**Search over strain along [110] under uniaxial stress for a target uniaxial stress of AlGaW6 (Pm-3)**

The target is a uniaxial stress of 3.894 GPa for AlGaW6 (Pm-3), with a tolerance of 0.800 GPa. The setting varied is strain along [110] under uniaxial stress, and each point is calculated with PBEsol in VASP. No settings other than -2.4, -1.2, +1.2 and +2.4 % can be run.

We start at −2.4 % and obtain −8.843 GPa. The current value is too low. It is known that more stretching needs more tensile stress. Accordingly, +1.2 % comes next and yields 4.000 GPa. The tolerance is met, and the search concludes. The interpolated setting for exactly 3.894 GPa is about +1.17 %.